Which of 11 films with (11-20) faces has a surface energy of 1.53 J/m², within 0.10 J/m²? To answer this, the surface energy of one candidate after another is calculated with PBEsol in VASP.

For each candidate, the mean nearest-neighbour distance has been computed before. The following table lists these values.

| candidate | crystal structure | film | mean nearest-neighbour distance (Å) |
|---|---|---|---|
| BaZrS3(11-20) | P3m1 | 4.5 Å | 2.4920 |
| Al3GaBiAs3(11-20) | R3m | 6.2 Å | 2.4886 |
| LuScPCl(11-20) | R3m | 5.7 Å | 2.5832 |
| GeS(11-20) | R3m | 7.5 Å | 2.4294 |
| NiTe(11-20) | NiAs type | 6.0 Å | 2.5058 |
| Mg3HgSe2S2(11-20) | P3m1 | 6.2 Å | 2.4569 |
| InAlN2(11-20) | R3m | 6.6 Å | 1.9006 |
| ZrHfCN(11-20) | R3m | 6.5 Å | 2.1314 |
| AlB2N3(11-20) | P3m1 | 4.1 Å | 1.5398 |
| ZrVWC2(11-20) | R3m | 4.6 Å | 2.0322 |
| AlGaO3(11-20) | R3c | 9.8 Å | 1.8566 |

Among films with (11-20) faces, a larger mean nearest-neighbour distance has mostly gone together with a lower surface energy in earlier results, and the search uses this as a guide.

For AlGaO3(11-20), the first candidate, the result is 1.82 J/m².

To bring the value down toward the target, we move to a larger mean nearest-neighbour distance with InAlN2(11-20), whose mean nearest-neighbour distance is 1.9006 Å. Its result is 1.57 J/m².

That value is close enough to the target of 1.53 J/m², so this crystal is the one sought.